### Locating a crystal with a specified minimum direct gap among crystals of three elements

This workflow searches 8 crystals of three elements for a minimum direct gap of 1.8 eV, accepting results within 0.1 eV. Each candidate is calculated in turn with PBE+U in VASP. Structural relaxation was carried out separately, using PBE, before the properties were calculated.

The table below gives the known mean atomic mass of every candidate.

```
candidate	mean atomic mass (u)
KFeTe2 (C2/c)	87.54
MgZnO2 (Cmmm)	30.42
Cd2As2O7 (C2/m)	44.24
YAlO3 (R-3c)	32.78
Co7AgO8 (R-3m)	40.52
Hf3GeO8 (Pmmm)	61.34
Mg3Zn2O5 (R-3m)	28.37
GeSn3O8 (Pmmm)	46.40
```

For crystals of three elements, earlier calculations indicate that a smaller minimum direct gap mostly accompanies a higher mean atomic mass. The candidates are ranked accordingly. The first candidate is Co7AgO8, with a calculated minimum direct gap of 2.0 eV. As the value exceeds the target, a crystal with a higher mean atomic mass is chosen next. This is Cd2As2O7, at 44.24 u, and the result is 1.9 eV. As this falls within the tolerance, the search ends with this crystal after two runs.